Calculations with PBEsol in Quantum ESPRESSO were used to establish the biaxial strain in the (100) plane at which VZn6Mo (P4/mmm) attained a density of 8.156 g/cm³, with a tolerance of 0.010 g/cm³. The grid of settings comprised 0, +0.8, +1.6 and +2.4 % only.

At 0 %, the initial calculation yielded 8.317 g/cm³. The run so far had given a value that was too high. The next setting, +1.6 %, was taken on the side indicated because stretching a crystal usually lowers its density. It yielded 8.179 g/cm³. Proceeding further in the same direction, to +2.4 %, gave 8.116 g/cm³. The settings +1.6 % and +2.4 % are neighbours, and the target of 8.156 g/cm³ lay between their results. Neither result fell within the tolerance, so the search ended without a match. The closest was +1.6 % at 8.179 g/cm³. A linear estimate between the two put the target near +1.89 %.

Each calculation reported in this section appears in the table below, in the order in which it was run.

| strain (%) | density (g/cm³) |
|---|---|
| 0 | 8.317 |
| 1.6 | 8.179 |
| 2.4 | 8.116 |